### Locating a specified band gap among sheets that contain indium

The task is to find which of 16 sheets that contain indium has a band gap of 1.749 eV, within 0.100 eV. The band gap is calculated for one candidate at a time with PBEsol in VASP 6.6.1.

The following table lists the mean nearest-neighbour distance for each candidate, taken from earlier calculations.

```
candidate	mean nearest-neighbour distance (Å)
Al2In2SeS3	2.3574
InClO	2.2732
In3Sb3Te6SeS2	2.8378
GaIn2Se4	2.5683
InP	2.6602
ScInGeTe4	2.8293
In2S3	2.4721
AlGa3In4Se2S6	2.3749
In2Si2Te5S	2.4637
GaIn2Bi3Te3Se6	2.8026
InSb3Se4S2	2.7062
InBiBr6	2.7125
AlInO3	1.9702
GaIn2Sb3Se9	2.6991
AlInTe2Se	2.7725
InSbTe2S	2.8310
```

In sheets that contain indium, the band gap is mostly smaller when the mean nearest-neighbour distance is larger, as earlier results show. The search uses this trend to pick candidates.

First calculated is InClO. Its band gap comes out as 2.739 eV.

The result lies above the target. Next is In2S3, whose mean nearest-neighbour distance of 2.4721 Å is larger, and the calculation gives 1.726 eV.

The result is close enough to the target, and the search stops at this crystal.